## Screening crystals of space group Imm2 by effective electron mass

This section searches 14 crystals of space group Imm2 for an effective electron mass of 0.07 mₑ within 0.01 mₑ. Each candidate is calculated in turn with GLLB-SC in GPAW 26.7.0. For the structures, we rely on a prior relaxation with PBE.

The following table shows the minimum direct gap of each candidate, taken from earlier calculations.

| candidate | minimum direct gap (eV) |
|---|---|
| HfGeSn2O8 | 3.51 |
| Ga5SbP4 | 1.01 |
| SiGeC14 | 2.35 |
| MgCd2Se2S | 2.48 |
| Zn4HgTe5 | 1.04 |
| ScPb2SbO6 | 4.99 |
| Mg3Se2S | 5.09 |
| AlGa4P5 | 2.77 |
| Cd2PbSe2S | 2.88 |
| Si3Ge3N8 | 3.81 |
| MgZnPbS3 | 2.53 |
| Ge2N2O | 4.50 |
| ZnCdHgTe3 | 0.51 |
| AlGa2As3 | 1.39 |

Earlier results establish a rule that holds for crystals of space group Imm2: the minimum direct gap and the effective electron mass mostly rise together. This rule steers the search.

The search starts at Mg3Se2S, whose effective electron mass is 0.26 mₑ.

We continue with HfGeSn2O8, whose minimum direct gap is smaller at 3.51 eV, because the last result is too high. This yields 0.31 mₑ.

The result for HfGeSn2O8 moves away from the target, against the rule of thumb, so the minimum direct gap does not decide the matter on its own. Since the result is too high, the next candidate has a smaller minimum direct gap. We choose AlGa2As3 (1.39 eV) and obtain 0.07 mₑ.

The value lies within the tolerance, so this is the crystal in question and no further candidates need checking.